Screening crystals that contain tantalum by formation energy

Among 15 crystals that contain tantalum, I look for one with a formation energy of -0.734 eV/atom, allowing 0.040 eV/atom either way. Each candidate is calculated separately with optB88-vdW in VASP. Earlier calculations give the mean nearest-neighbour distance of each candidate, listed in the table below.

| candidate | mean nearest-neighbour distance (Å) |
|---|---|
| TaCuW2 (P4mm) | 2.71 |
| TaCo2Ir (P4/mmm) | 2.64 |
| Ti2Ta (P3m1) | 2.74 |
| TaNbW2 (Heusler) | 2.80 |
| TaNbW2 (C2/c) | 2.79 |
| TaN (zinc blende) | 2.06 |
| Ta3Pd (Pm-3n) | 2.67 |
| TaNbW2 (C2/m) | 2.80 |
| TaCrN2 (P4/mmm) | 2.13 |
| TiTaW2 (Heusler) | 2.78 |
| TaVC2 (R-3m) | 2.15 |
| TaIr3 (P6_3/mmc) | 2.76 |
| Ti7TaC4 (R3m) | 2.11 |
| HfTaC2 (R-3m) | 2.27 |
| TaW2Mo (Pmmm) | 2.77 |

I choose the next candidate using a trend from earlier results: in crystals that contain tantalum, a larger mean nearest-neighbour distance mostly comes with a higher formation energy.

First I calculate TaIr3, which gives -0.681 eV/atom. That is too high, so I turn to a crystal with a smaller mean nearest-neighbour distance: TaCuW2, whose mean nearest-neighbour distance is 2.71 Å. It gives 0.147 eV/atom. The rule of thumb fails for TaCuW2: its result lies further from the target. So the mean nearest-neighbour distance is only part of the picture, and I keep searching. To bring the value down, I go to a crystal with a smaller mean nearest-neighbour distance: Ti7TaC4 (2.11 Å). It gives -0.709 eV/atom. This candidate is the one I wanted, found after three runs.